A screen of films that contain zinc for a chosen ionisation energy

The aim was to identify which of 10 films that contain zinc had an ionisation energy of 5.710 eV within 0.040 eV. Candidates were calculated one after the other with PBE+D3 in VASP. All calculations used structures previously relaxed with PBEsol. For each candidate, the band gap had been obtained in earlier calculations. These values are shown below.

```
candidate          crystal structure   film  band gap (eV)
ZnS(10-10)                  wurtzite  6.6 Å           2.45
HgZnTe2(11-20)                   R3m  6.7 Å           1.11
Zn2NCl(100)                   Pna2_1  9.1 Å           1.87
MgZnO2(11-20)                   P3m1  9.8 Å           2.11
MgZnHgTe3(11-20)                P3m1  4.5 Å           2.06
Zn2CdHgS4(010)                    Cm  3.9 Å           2.43
ZnGeN2(11-20)                    R3m  9.5 Å           0.30
ZnSnTeC(11-20)                   R3m  7.6 Å           0.47
Zn2CdTe2Se(11-20)               P3m1  8.5 Å           1.65
Zn3CdO4(11-20)                  P3m1  8.2 Å           1.00
```

Candidates were chosen according to earlier findings for films that contain zinc, in which a larger band gap mostly accompanied a higher ionisation energy. The first candidate was HgZnTe2(11-20), with a calculated ionisation energy of 5.021 eV. Since the value fell short of the target, the next candidate was chosen with a larger band gap. The calculation for Zn2CdHgS4(010) (2.43 eV) yielded 6.124 eV. The last two results, joined by a straight line, pointed to a band gap of about 1.93 eV. Among those left, Zn2NCl(100) was closest at 1.87 eV, and it gave 5.681 eV. The result met the target of 5.710 eV within the tolerance, and this crystal was taken as the one sought.